Target volume per atom for In2Tl2IBr2Cl (P4mm): scan of strain along [110] under uniaxial stress

Which strain along [110] under uniaxial stress gives In2Tl2IBr2Cl (P4mm) a volume per atom of 34.68 Å³ within 0.03 Å³? Runs with PBE in the unnamed code answer this. Of all settings, only -3.6, -2.4, -1.2 and 0 % can be used for runs.

Run 1 at 0 %: 35.35 Å³. -1.2 % comes next, because the value is too high and stretching a crystal usually gives it more volume. It yields 35.12 Å³. A straight line through the last two runs reaches the target at about -3.5 %. The nearest available setting, -3.6 %, gives 34.69 Å³. That matches 34.68 Å³ within tolerance, and the search stops here, after three runs.